Among 15 crystals that contain arsenic, we look for one with a minimum optical phonon frequency of 48.6 cm⁻¹ within 2.0 cm⁻¹. PET-OMat-S+D3(BJ) calculations in UPET 0.3.1 handle one candidate after the other. The table below lists the mean atomic mass of each candidate, which is already known.

| candidate | mean atomic mass (u) |
|---|---|
| As2S3 (C2/m) | 49 |
| GaIn2As3 (P3m1) | 87 |
| GaIn5As5P (P3m1) | 87 |
| Al4GaAs5 (Imm2) | 55 |
| In2BAs2P (I-4m2) | 70 |
| Al3Ga3AsP5 (P3m1) | 43 |
| Al2GaAsP2 (I-4m2) | 43 |
| CsZnAs (P-6m2) | 91 |
| Ga12BiSb2As3P6 (P1) | 71 |
| Al2InBAs4 (Pm) | 60 |
| AlGa2AsP2 (Cm) | 51 |
| TaNb2AsO10 (P-4) | 43 |
| Sb3AsTe4Se2 (R3m) | 111 |
| In5Sb2As3 (C2) | 104 |
| Al2AsP (Cm) | 40 |

The search draws on a trend from earlier results: crystals that contain arsenic with a higher mean atomic mass mostly have a lower minimum optical phonon frequency.

1. The first candidate is GaIn5As5P, with a minimum optical phonon frequency of 27.9 cm⁻¹.
2. That is too low, so the next candidate has a lower mean atomic mass: Al2InBAs4, at 60 u. It gives 58.5 cm⁻¹.
3. A linear estimate through the last two results gives a mean atomic mass of about 69 u for the target. In2BAs2P, at 70 u, comes closest among those left and yields 47.7 cm⁻¹.

That matches the target of 48.6 cm⁻¹ within the tolerance, and the search ends after three runs.